At which strain along [0001] under uniaxial stress does the band gap of Pb7Se3S4 (R-3m) come to 0.408 eV, within 0.007 eV? We answer this with calculations using PBE in VASP. Only the settings 0, +0.75, +1.5 and +2.25 % were available for the calculations.

At 0 %, the first calculation gives 0.457 eV. Our first run used the outermost setting there is, and the value it gave is too high. That leaves just one side to explore, so we move on to +1.5 %, which yields 0.364 eV. Drawing a straight line through the last two results, we expect the target at about +0.79 %. The nearest setting we can use is +0.75 %. It gives 0.411 eV. The result is within the tolerance, so the search is complete after three runs in total.